## Finding the share of Se replaced by S that gives BeSe (zinc blende) its wanted mean nearest-neighbour distance

This search asks at which share of Se replaced by S BeSe (zinc blende) reaches a mean nearest-neighbour distance of 2.1198 Å, within 0.0060 Å. UPET with PET-OMAD-S supplies the values. The available runs use 0, 25, 50, 75 and 100 %, and nothing lies in between.

Starting at 0 %, we find 2.2219 Å. The search starts at the end of the available range, but the value there is too high. As a result, every remaining candidate lies on one side, and 50 % comes next. It yields 2.1397 Å.

The value moves toward the target without reaching it. A run further on, at 75 %, returns 2.1183 Å. This lies within the tolerance, so the search stops after three runs. Between the runs, the value would equal 2.1198 Å exactly at about 73.2 %.